ScN (rock salt): setting the mean nearest-neighbour distance by changing the pressure

At which pressure does the mean nearest-neighbour distance of ScN (rock salt) reach 2.2333 Å, within 0.0010 Å? Calculations with PBEsol in VASP answer this. Only the values 0, 1.5, 3 and 6 GPa can be sampled in the calculations.

We start at 0 GPa. The result is 2.2363 Å. The last value was too high. It is known that pressure usually brings the atoms closer together. This points to 1.5 GPa as the next setting. The run gave 2.2312 Å. None of the available settings fits. The target of 2.2333 Å lies between the results of the neighbouring settings 0 GPa and 1.5 GPa. Neither is close enough. The best is 1.5 GPa, which gives 2.2312 Å. By a straight line, the target would be reached at about 0.9 GPa.